The question is which thickness of a film with (11-20) faces gives MgBe2As2 (P-3m1) an electron affinity of 3.205 eV, with a tolerance of 0.010 eV. HSE06@PBE calculations in GPAW settle it. The calculations start from structures already relaxed with r2SCAN. The choice is limited to 3.8, 7.5, 11.3 and 15.1 Å, since calculations are possible at these settings and at no others.

The first run, at 15.1 Å, gives 3.494 eV. The first run used the setting at one end of the range, and its result was too high. Only settings on one side remain, so the next run used 11.3 Å, which gave 3.486 eV. The step helped but fell short. Further on, at 3.8 Å, the result is 3.202 eV. This is within the tolerance. The search is complete after three runs.